To find which of 13 crystals of space group P3m1 has a band gap within 0.100 eV of 0.706 eV, I calculated the candidates in turn with G0W0@PBE, using ABINIT 10.8.3. The structures themselves come from an earlier relaxation with r2SCAN. Here are the candidates with their mean atomic mass, which I had beforehand:

| candidate | mean atomic mass (u) |
|---|---|
| CaZn2O3 | 36 |
| MgZn2O3 | 34 |
| MgSnTeSe | 87 |
| Si3Ge2Sn | 58 |
| AlGa2Sb3 | 89 |
| AlGaBN3 | 25 |
| SrAlSiH | 36 |
| Ca2AsI | 70 |
| In3AsP2 | 80 |
| Al3SbAsP | 51 |
| SrAlGeH | 47 |
| SrAlSnH | 59 |
| K2GeSnSb2 | 86 |

The choice was guided by earlier results on crystals of space group P3m1: those with a higher mean atomic mass mostly have a smaller band gap.

1. I began with AlGaBN3 and found a band gap of 4.006 eV.
2. That was too high. I tried AlGa2Sb3 next, with a mean atomic mass of 89 u, which is higher, and found 0.695 eV.

So this is the crystal I was looking for, and I stopped after two runs.